We ask at which biaxial strain in the (0001) plane the volume per atom of TlBiS2 (R-3m) reaches 28.065 Å³, within 0.030 Å³, and answer with PET-OMat-S calculations in UPET 0.3.1. Runs are available at -0.75, 0, +0.75 and +1.5 % and at no other setting.

The first run, at 0 %, gives 27.717 Å³. With the value too low, the study turns to the side that the physics favours, because stretching a crystal usually gives it more volume. It runs +0.75 % and obtains 27.889 Å³. The linear estimate from the last two runs points to about +1.52 %, so we run at +1.5 %, the closest available setting. It yields 28.069 Å³. With this the search reaches 28.065 Å³ within the tolerance and stops.